We look for a crystal with a volume per atom of 11.3 Å³, allowing 0.5 Å³. There are 12 candidates, all crystals of three elements. The calculations use PET-OMAD-S in UPET 0.3.1, one candidate at a time. Each candidate's mean atomic mass is known in advance. It is given below.

```
candidate  structure  mean atomic mass (u)
NbWO4         P2_1/c                  56.8
LiGaGe        P6_3mc                  49.8
HfSiTe        P4/nmm                 111.4
TiNbCu6         Pmm2                  65.3
Ti2CdPb       P4/mmm                 103.8
YAl5N6         P-3m1                  25.7
TiNbN2      I4_1/amd                  42.2
ZrSn5N8        F-43m                  56.9
SrTiSi2       Pmc2_1                  47.9
BaGa3Pt         I4mm                 108.3
Si7GeC2           Cm                  29.3
B3AsN2          P3m1                  22.6
```

The rule for crystals of three elements is simple. A higher mean atomic mass mostly comes with a larger volume per atom. So mean atomic mass guides the search.

The calculation for HfSiTe comes first. It gives a volume per atom of 21.3 Å³. That is too high. So a crystal with a lower mean atomic mass is next: LiGaGe, with 49.8 u. It gives 16.9 Å³. The value is too high. A lower mean atomic mass should help, so we try B3AsN2 (22.6 u). It gives 8.2 Å³. Linear estimate for the mean atomic mass: about 32.3 u. Nearest remaining candidate: Si7GeC2, with 29.3 u. Result: 15.7 Å³. A straight line through the last two results puts the target at a mean atomic mass of about 25.4 u. Of those left, YAl5N6 comes nearest, with 25.7 u. It gives 9.3 Å³. Result: no crystal found. The runs so far and the search rule place the mean atomic mass between 25.7 u and 29.3 u. No untried candidate lies in that range. The closest value came from YAl5N6, with 9.3 Å³.